Calculations with GFN1-xTB in tblite 0.8.0 determine at which biaxial strain in its plane the film height of Nb2WMoSe2S6 (single layer) comes to 3.485 Å within 0.009 Å. The available settings are limited to -0.75, 0, +0.75 and +1.5 %.

The first run, at 0 %, gives 3.467 Å. Since one run alone does not reveal the direction and the value is too low, we try +0.75 % next and obtain 3.439 Å.

The last two runs define a straight line that meets the target at about -0.48 %. We therefore calculate at -0.75 %, the nearest option, which gives 3.490 Å. The result meets the target of 3.485 Å within the tolerance, so the search stops after three runs.